Goal: among 12 crystals that contain aluminium, find one whose minimum direct gap is 3.139 eV, allowing 0.100 eV either way. We run LDA in the unnamed plane-wave code for one candidate at a time. Here is the volume per atom of each candidate, taken from earlier calculations.

\begin{tabular}{lrr}
\hline
candidate & structure & volume per atom (Å³) \\
\hline
SrHfAl2O6 & I-42m & 9.77 \\
BaHfAl2O6 & R32 & 10.40 \\
Al2S3 & R-3 & 17.06 \\
Al4C3 & R-3m & 11.20 \\
YAl3O6 & R3 & 9.33 \\
AlN & zinc blende & 10.23 \\
MgHfAl2O6 & R32 & 9.09 \\
LaNb2AlO8 & C2 & 12.38 \\
Al5As2P3 & R3m & 20.92 \\
ScAlO3 & R-3 & 9.72 \\
ScAlO3 & R3c & 9.45 \\
Sc2AlInO6 & R3 & 10.65 \\
\hline
\end{tabular}

Earlier results for crystals that contain aluminium show that those with a larger volume per atom mostly have a smaller minimum direct gap. We use that to pick the next candidate.

Starting with Al4C3, we get 1.996 eV.

To bring the value up, we choose a crystal with a smaller volume per atom, namely MgHfAl2O6 (9.09 Å³). The result is 3.886 eV.

Drawing a straight line through the last two points, the target should be near a volume per atom of 9.92 Å³. We take SrHfAl2O6 (9.77 Å³), the nearest one left, and get 3.202 eV.

This one is close enough to 3.139 eV: SrHfAl2O6 gives 3.202 eV. That makes three runs altogether.